Screening crystals that contain tantalum by formation energy

Which crystal, of 9 crystals that contain tantalum, reaches a formation energy of -0.7948 eV/atom, within 0.0800 eV/atom? Candidates are calculated singly with r2SCAN in VASP.

From earlier calculations, the mean nearest-neighbour distance is known for every candidate:

```
candidate          mean nearest-neighbour distance (Å)
Ta3Nb2N5 (Amm2)                                   2.22
Ta3NbS10 (Pmm2)                                   2.35
TaGeSnC (Pmm2)                                    2.25
TaWO4 (Pmmm)                                      1.99
HfTi2TaSi8 (Pm)                                   2.51
Y2TaNbO8 (P2)                                     1.97
HfTaSiGe (P2_1/m)                                 2.57
TaNbP2 (R-3m)                                     2.52
Hf4Ta3C7 (C2/m)                                   2.26
```

Earlier results for crystals that contain tantalum show that those with a larger mean nearest-neighbour distance mostly have a higher formation energy. This guides the choice of candidate.

The search starts with TaWO4, which gives -2.3900 eV/atom. Below the target. Hf4Ta3C7 has a larger mean nearest-neighbour distance, 2.26 Å, and gives -1.0311 eV/atom. By a straight line through the two latest results, the target lies near a mean nearest-neighbour distance of 2.31 Å. Ta3NbS10, at 2.35 Å, is nearest and gives -0.7542 eV/atom. This crystal meets the target of -0.7948 eV/atom, and the search ends after three runs.